Calculations with rigid-ion Morse in LAMMPS 22 Jul 2025 serve to establish the strain along [001] under uniaxial stress at which SnO2 (I4/m) attains a uniaxial stress of 2.039 GPa, within 0.500 GPa. The available runs are restricted to the settings -1.6, -0.8, +0.8 and +1.6 %.

The search starts at -0.8 %, where the result is -2.340 GPa. The last value was too low. Because more stretching needs more tensile stress, the search continued at +0.8 %, where the value is 2.245 GPa. The result agrees with the target of 2.039 GPa within the tolerance, so no further run is needed. From interpolation between the runs, exactly 2.039 GPa corresponds to a setting of about +0.728 %.